Among 9 crystals of space group I4/m that contain selenium, the one with an elastic constant C12 of 36.07 GPa, within 3.00 GPa, was sought. The elastic constant C12 was calculated for one candidate at a time with PET-OMat-S in UPET.

The following table gives the mean nearest-neighbour distance of the candidates, taken from earlier calculations.

```
candidate    mean nearest-neighbour distance (Å)
Sc5As4Se                                    2.71
Ba2CuWSe6                                   2.68
Ba2CuTeSe6                                  2.73
In6TeSe2S12                                 2.53
In6Te2SeS12                                 2.54
Ba2CuMoSe6                                  2.68
Al2TeSe4                                    2.49
Ag4TeSe5                                    2.73
Hf5Se4                                      2.76
```

In the search, use was made of the tendency, seen in earlier results for crystals of space group I4/m that contain selenium, of a larger mean nearest-neighbour distance to go mostly with a higher elastic constant C12.

For In6TeSe2S12, the first candidate, the calculation gave -10.25 GPa.

A crystal with a larger mean nearest-neighbour distance was needed after this low value, and Ba2CuWSe6, at 2.68 Å, was calculated, giving 37.13 GPa.

With this, the sought crystal was found after two runs in total.